Volume per atom across crystals of space group R-3m: search for a target value

Among 13 crystals of space group R-3m, I searched for one whose volume per atom is 11.0 Å³ to within 0.5 Å³. Each candidate was calculated separately with PBE in VASP. Known mean atomic mass of the candidates:

```
candidate	mean atomic mass (u)
ZnCdSe2	83.9
Zr2HfNb2O10	47.1
DyCo2Ni	84.8
La2Cr2Fe15	64.2
Sn2SeS	87.1
CuAg7O4	73.6
MgV3Sn	59.2
RbNbN2	51.6
Hf2Ti3O10	44.0
Cr5In4Co10Bi	75.9
GaBiN2	76.7
ScAl2GaN4	28.1
Mn5Ni8Sn3	68.8
```

For crystals of space group R-3m, earlier results show that a higher mean atomic mass mostly goes with a larger volume per atom, and I choose the next candidate on that basis.

I started with MgV3Sn and obtained 17.6 Å³. To bring the value down, I picked ScAl2GaN4, with a lower mean atomic mass (28.1 u), and got 9.6 Å³. To bring the value up, I picked Hf2Ti3O10, with a higher mean atomic mass (44.0 u), and got 10.0 Å³. Since the value falls short of the target, I took Zr2HfNb2O10, whose mean atomic mass is higher at 47.1 u. The result was 10.8 Å³. With this result inside the tolerance, I have found the crystal, after four runs.